Using PBEsol in GPAW 26.7.0, we go through 11 crystals that contain indium one at a time, looking for a minimum optical phonon frequency of 107 cm⁻¹ within 3 cm⁻¹.

Earlier calculations give us the bulk modulus of every candidate, listed below.

```
candidate,structure,bulk modulus (GPa)
AlInSe3,R3c,71.26
GaInS3,Cc,26.25
InAuPd2,P-3m1,144.44
InAgAu,half-Heusler,89.19
ScIn2N3,P-3m1,192.44
CsInSe2,I4/mcm,21.12
In4SbP3,P-43m,59.85
InCdBiTe,R3m,38.46
InPO4,I4_1/amd,150.35
Al2In2Bi3P,Pmm2,45.84
Ga5InAs6,P3m1,65.77
```

Earlier results give a guide for crystals that contain indium: when the bulk modulus is higher, the minimum optical phonon frequency is mostly higher as well.

The first candidate, CsInSe2, comes out at 48 cm⁻¹.

Since the result is below the target, we pick InPO4, with a higher bulk modulus of 150.35 GPa. Result: 96 cm⁻¹.

By a linear estimate, the target should sit at a bulk modulus near 179.97 GPa. So we try ScIn2N3, whose bulk modulus of 192.44 GPa is closest, and obtain 108 cm⁻¹.

This crystal meets the target, and we stop after three runs.